The aim is to find the biaxial strain in the (010) plane at which the maximum zone-centre phonon frequency without LO shift of ZnCdO2 (Pmc2_1) reaches 499 cm⁻¹, within 1 cm⁻¹. This is determined by calculations with PET-OMat-S in UPET. Only the settings 0, +0.75, +1.5 and +2.25 % can be used for the runs.

Starting at +2.25 % gave 485 cm⁻¹. The first run was made at the extreme end of the available settings, and its result was too low. Only settings on one side therefore remain, and +0.75 % was taken next. It gave 495 cm⁻¹.

A linear estimate from the last two results places the target near +0.15 %. The closest available setting is 0 %, which gave 499 cm⁻¹. The target of 499 cm⁻¹ is thereby met within the tolerance, and the search was stopped.